**Reaching a set lattice parameter a in AlAgO2 (P6_3/mmc) by adjusting the share of Ag replaced by Au**

Which share of Ag replaced by Au brings the lattice parameter a of AlAgO2 (P6_3/mmc) to 2.898 Å, give or take 0.001 Å? The answer comes from PBEsol calculations in VASP 6.6.1. Results are available for 0, 25, 50, 75 and 100 %, and nowhere in between.

A first calculation at 0 % yields 2.882 Å. With the first run at an extreme setting and a result below the target, there is no room to go further out. The search continues with 50 % and obtains 2.890 Å. A linear estimate from the previous two runs gives about 100 %. Next comes 100 %, the nearest available setting, with 2.898 Å. That result is close enough to 2.898 Å, and the search stops after three runs.